Finding the biaxial strain in the (0001) plane that gives GeC (R-3m) a target in-plane stress

I searched for the biaxial strain in the (0001) plane that gives GeC (R-3m) an in-plane stress of 3.79 GPa, accepting a deviation of 0.80 GPa. All runs used GFN1-xTB with tblite. Calculations can only be run at the following settings: -2.4, -1.2, +1.2 and +2.4 %.

At -2.4 %, the calculation gives -9.09 GPa. Because more stretching needs more tensile stress, and the current value is too low, the appropriate next step is +1.2 %. The run there gives 3.83 GPa. With the result inside the tolerance, the search stops at this point. Exactly 3.79 GPa would be expected at about +1.19 %, by interpolation between the runs.